The aim is to find, among 10 crystals that contain palladium, a crystal whose shear modulus is 51 GPa to within 2 GPa. Candidates were calculated one after another using SevenNet-0 in SevenNet 0.13.0. The formation energy of each candidate is known from earlier calculations and is listed in the table below.

```
candidate   structure  formation energy (eV/atom)
La2GaPd2As       Imm2                       −1.05
Au5PdSn6        P-3m1                       −0.25
Ti2PdRuGe4         Pm                       −0.51
Pd4B3            C2/c                       −0.10
NiPdB          Pmn2_1                       −0.19
FeCo3Ni3Pd      P-4m2                        0.05
Co3Ni3Pd          R3m                        0.08
Ni3Pd            Pmmm                        0.07
FePdSnPb3          C2                        0.02
PdRu3SiGe3         Pm                       −0.41
```

Earlier results for crystals that contain palladium show that those with a higher formation energy mostly have a higher shear modulus. This tendency guides the choice of the next candidate.

For Au5PdSn6, the first candidate, the calculated shear modulus is 9 GPa. The next candidate is Co3Ni3Pd, selected for its higher formation energy of 0.08 eV/atom, since the previous value was too low. Its result is 62 GPa. The last two results define a straight line. It reaches the target at a formation energy of about 0.01 eV/atom. Among those left, FePdSnPb3 is closest, at 0.02 eV/atom, and gives 16 GPa. To raise the result, a candidate with a higher formation energy is needed. Ni3Pd, at 0.07 eV/atom, gives 52 GPa. This is the crystal that was looked for, and the search concludes after four runs.